**Searching crystals that contain potassium for the desired band gap**

Which of 12 crystals that contain potassium has a band gap of 7.6 eV, within 0.3 eV? The candidates were calculated one at a time with GLLB-SC in GPAW to answer this. The calculations start from structures that had already been relaxed with r2SCAN. The mean atomic mass, already known for each candidate, is listed in the following table.

\begin{tabular}{lr}
\hline
candidate & mean atomic mass (u) \\
\hline
K2SnBr6 (Fm-3m) & 75 \\
K2ZrO3 (Pnma) & 36 \\
KSrCO3F (P-6m2) & 29 \\
KScSn2O6 (Amm2) & 42 \\
KCl (rock salt) & 37 \\
KScHf2O6 (Amm2) & 54 \\
KZnF3 (cubic perovskite) & 32 \\
K2AgSbI6 (Fm-3m) & 107 \\
KHf2AsO6 (Amm2) & 57 \\
K3Bi (Fm-3m) & 82 \\
KTaO3 (R-3) & 54 \\
KClO3 (Pnma) & 25 \\
\hline
\end{tabular}

Among crystals that contain potassium, a higher mean atomic mass has mostly gone along with a smaller band gap in earlier results, which served as a guide in this search.

Starting with K2SnBr6, the calculation yields 2.7 eV. Since the result lies below the target, the next candidate has a lower mean atomic mass. It is K2ZrO3, at 36 u, and it gives 7.6 eV. That matches 7.6 eV within the tolerance, so this crystal is the one being looked for.